**Selection by effective hole mass within a set of crystals that contain hafnium**

We look for a crystal among 12 crystals that contain hafnium whose effective hole mass is 0.64 mₑ, to within 0.02 mₑ. Each candidate is calculated in turn, using GLLB-SC in GPAW. The geometries used here come from an earlier relaxation with PBE+D3(BJ).

The minimum direct gap of each candidate is known from earlier calculations. The values are listed below.

```
candidate          minimum direct gap (eV)
ZrHf2TiS8 (P2/m)                     1.016
ZrHfSeS3 (P3m1)                      2.076
ZrHfS4 (P2/m)                        1.827
Hf2TiSe3S3 (P3m1)                    0.729
ZrHfS4 (P-3m1)                       2.476
ZrHf3Se3S5 (Pm)                      1.245
ZrHf3S8 (C2/m)                       1.782
ZrHfSn2S8 (P3m1)                     2.556
Hf3SeS5 (P31m)                       2.311
HfSnSe2S2 (P3m1)                     2.024
HfSnSe4 (C2/m)                       1.339
ZrHf3S8 (P-3m1)                      1.847
```

For crystals that contain hafnium, earlier results link the minimum direct gap and the effective hole mass. Where the minimum direct gap is larger, the effective hole mass is mostly larger. This guides the selection. The first candidate is ZrHf3Se3S5. Its effective hole mass comes out as 0.35 mₑ. The value is below the target. The next candidate needs a larger minimum direct gap. ZrHfSeS3 has 2.076 eV and gives 0.37 mₑ. The target is higher than this result. A candidate with a larger minimum direct gap is therefore chosen. ZrHfS4 (P-3m1), at 2.476 eV, gives 0.73 mₑ. The target is estimated at a minimum direct gap of about 2.376 eV by a straight line through the last two points, and Hf3SeS5, with 2.311 eV, is the closest remaining choice. It gives 0.64 mₑ. This crystal meets the requirement. The search ends after four runs.